Target: a longitudinal speed of sound of 5.151 km/s, within 0.050 km/s, among 13 crystals that contain nickel. Candidates are computed in turn with EAM in LAMMPS. Earlier calculations already provide the volumes per atom of the candidates, shown here:

| candidate | volume per atom (Å³) |
|---|---|
| Fe7Co5Ni2 (P2/m) | 11.4 |
| CoNiCu2 (Cmmm) | 11.4 |
| Fe2Ni2Pd3Pt (Amm2) | 13.1 |
| Fe2Co5NiPt8 (I-42m) | 12.8 |
| FeNi2 (P-6m2) | 11.2 |
| NiPt2W (P4/mmm) | 14.5 |
| FeCo2Ni (R-3m) | 11.2 |
| AlFeNi6 (P4/mmm) | 11.5 |
| Ni3Cu (Cu3Au type) | 11.1 |
| FeNi2 (CdI2 type) | 11.1 |
| TaNi3 (I4/mmm) | 11.9 |
| Fe2NiPt (Pmm2) | 11.7 |
| Co3Ni2Pd (P3m1) | 11.8 |

For crystals that contain nickel, earlier results suggest that the longitudinal speed of sound is mostly lower where the volume per atom is larger, so the choice follows the volume per atom. Starting with FeCo2Ni, the calculated longitudinal speed of sound is 5.271 km/s. To come down, the next choice is Fe7Co5Ni2, whose volume per atom of 11.4 Å³ is larger. It gives 5.477 km/s. Moving away from the target, Fe7Co5Ni2 shows that volume per atom is not the only factor. The search goes on. To come down, the next choice is TaNi3, whose volume per atom of 11.9 Å³ is larger. It gives 5.172 km/s. That matches the target of 5.151 km/s, so this is the crystal sought, found after three runs.